Among 8 crystals that contain germanium, a crystal with a mean nearest-neighbour distance of 1.8962 Å (tolerance 0.0050 Å) is sought. Candidates are calculated one after the other with rigid-ion Morse using LAMMPS. Each candidate is listed with its mean atomic mass, which is known beforehand.

| candidate | structure | mean atomic mass (u) |
|---|---|---|
| GeO2 | rutile | 35 |
| SiGeSn2O8 | C2/m | 39 |
| GeSnO4 | Immm | 43 |
| Sr2ZrGeO6 | Fm-3m | 44 |
| MgZnGe2O6 | R3 | 33 |
| Ba2Zr2Ge3O12 | R-3 | 46 |
| SiGeO4 | P2_1/c | 27 |
| Ti2GeSnO8 | R3m | 35 |

For crystals that contain germanium, a larger mean nearest-neighbour distance has mostly been found together with a higher mean atomic mass in earlier results, and candidates are chosen on this basis. The first candidate is MgZnGe2O6, and its mean nearest-neighbour distance comes out as 1.8762 Å. Too low a value calls for a higher mean atomic mass, and GeO2, with 35 u, is calculated next, yielding 1.8961 Å. The crystal looked for is thus identified, its result matching the target of 1.8962 Å.